Matching the strain normal to the plane of NbAs (I4_1md) to a goal through the biaxial strain in the (110) plane

Using LDA in the unnamed plane-wave code, we look for the biaxial strain in the (110) plane that brings the strain normal to the plane of NbAs (I4_1md) to -0.46 %, with a tolerance of 0.08 %. The available settings are limited to -2, -1, +1 and +2 %.

Starting at +2 %, the result is -0.81 %. Our current value is too low, and a crystal that is stretched in a plane usually gets thinner across it. The search therefore moves to -1 %, which gives 0.42 %.

A straight line through the last two runs reaches the target at about +1.1 %. The nearest setting available is +1 %, which gives -0.43 %. This is close enough to the target, and no further runs are needed.